Which of 11 crystals that contain indium has an elastic constant C11 of 320.83 GPa, within 10.00 GPa? We calculate the elastic constant C11 for one candidate at a time, with PET-MAD-S 1.6 in UPET.

Known mean nearest-neighbour distance of the candidates, from earlier calculations:

```
candidate    structure  mean nearest-neighbour distance (Å)
Ga2In2SbP3         R3m                               2.4757
InAgSn             R3m                               2.9789
Y2In5N7           R-3m                               2.3513
ScInBiN3          I4mm                               2.2750
InCuSe2          P-4m2                               2.4726
YSc2InP4        I4/mmm                               2.7349
Al3GaInSb5         R3m                               2.6834
In2TeS2         I4_1md                               2.5323
InSn3            Fm-3m                               3.2553
In3AgSb2Te2      P-4m2                               2.8108
ZnIn2O4         spinel                               2.0664
```

For crystals that contain indium, earlier results link a larger mean nearest-neighbour distance mostly to a lower elastic constant C11. The next candidate is chosen accordingly.

InCuSe2 comes first and gives 96.53 GPa. The result is below the target, so the next candidate has a smaller mean nearest-neighbour distance. ScInBiN3, at 2.2750 Å, gives 319.15 GPa. This crystal fits the target within tolerance, so the search stops here.